### Targeting a given density within crystals that contain sulfur

The search covers 11 crystals that contain sulfur, with the aim of finding a density of 8.3 g/cm³ (tolerance 0.1 g/cm³). Candidates were calculated one after another with rVV10 in Quantum ESPRESSO 7.5. The candidates and their known values of mean atomic mass are given in the table below.

```
candidate,structure,mean atomic mass (u)
Pb4SO3,Pm,114
PdS2,Pbca,57
InBiTeS2,Pm,103
Zn2SeS,P3m1,60
Sn2TeSeS2,P3m1,85
MoS2,P6_3/mmc,53
ScCuS2,I-42d,43
Sc2CuAgS4,I-4,49
GaTlSeS,P-6m2,96
In3GeSbS7,P3m1,64
WMoS4,P-6m2,68
```

Within crystals that contain sulfur, earlier results link a higher mean atomic mass to a higher density in most cases. The candidates were chosen on this basis.

1. The search starts with Zn2SeS, which gives 4.6 g/cm³.
2. To raise the result, a candidate with a higher mean atomic mass was selected: Pb4SO3, with 114 u. It gives 8.3 g/cm³.

With this result within the tolerance, the search is complete. It required two runs.